Search for the biaxial strain in the (001) plane that gives Ge3SnTeSe3 (Pm) the wanted minimum direct gap

Calculations with rev-vdW-DF2 (CP2K) were used to establish which biaxial strain in the (001) plane brings the minimum direct gap of Ge3SnTeSe3 (Pm) to 0.642 eV, with a tolerance of 0.005 eV. Runs are restricted to -1.2, 0, +1.2 and +2.4 %.

At -1.2 %, the initial value is 0.550 eV.
The first run was made at one end of the available range, and its result was too low. Only settings on one side of it therefore remain, and the next run uses +1.2 %, which gives 0.601 eV.
Next, +2.4 % is chosen as the available setting nearest to +3.1 %, where a straight line through the last two results meets the target. It gives 0.645 eV.
That is close enough to 0.642 eV, and the search concludes after three runs.